Sought: the shear strain between [001] and [110] at which the Drude plasma energy of NiSi2 (fluorite) reaches 5.54 eV, within 0.01 eV. This is answered by calculations with PBEsol in the unnamed code. Only the settings 0, +1.5, +3 and +4.5 % can be used for runs.

The search begins at 0 %, which gives 5.50 eV. An extreme setting was used first and produced a result below the target. Only one side of the range is left to search. +1.5 % gave 5.51 eV. The last step went the right way, but not far enough. Further on, +3 % gives 5.54 eV. This is close enough to the target. The search was completed in three runs.